Dependence of the mean nearest-neighbour distance of Cu5AuSn6 (P-3m1) on pressure

This section determines the pressure for which the mean nearest-neighbour distance of Cu5AuSn6 (P-3m1) is 2.5812 Å within 0.0030 Å. All runs use r2SCAN in VASP. Runs are available at 0, 2, 4 and 8 GPa and at no intermediate or further settings.

At 0 GPa, the first calculation gives 2.6169 Å. It is known that pressure usually brings the atoms closer together. With the current value too high, this points to 4 GPa as the next setting. The run gave 2.5807 Å. This meets the target within the tolerance. The search stops here, with two runs made in total.